For CsRbICl (P4mm), we look for the biaxial strain in the (001) plane that brings the volume per atom to 45.3 Å³, allowing a tolerance of 0.1 Å³. Each run is a calculation with optB88-vdW in CP2K. We should keep in mind that runs can only be made at the following settings: -3.6, -2.4, -1.2 and 0 %.

The first calculation is done at 0 %. It gives 47.5 Å³. The value so far is too high. Since stretching a crystal usually gives it more volume, the next setting should lie on the side this indicates, and so we take -2.4 %, which gives 45.8 Å³. From a linear estimate based on the last two runs, the target should lie near -3.1 %. The run at -3.6 %, as close as the settings allow, gives 45.3 Å³. That meets the tolerance, and we can stop after three runs.